# Finding the share of S replaced by Se that gives MoTeS (single layer) a chosen band gap

The target is a band gap of 1.40 eV for MoTeS (single layer), with a tolerance of 0.01 eV. Runs with PBEsol in VASP 6.6.1 are made at different values of the share of S replaced by Se until it is met. The accessible settings are limited to 0, 25, 50, 75 and 100 %.

The first setting tried is 25 %. It gives 1.23 eV. The result lies below the target. A single run gives no direction, so the next run is at 50 %. This yields 1.27 eV. The last step went the right way but not far enough. The next run is at 75 %, further on. It gives 1.38 eV. The direction was correct, but the step was too short. The search continues at 100 %, which yields 1.40 eV. This lies within the tolerance of the target, and the search ends.

All runs discussed so far are collected in the following table, in the order of their execution.

```
share replaced (%),band gap (eV)
25,1.23
50,1.27
75,1.38
100,1.40
```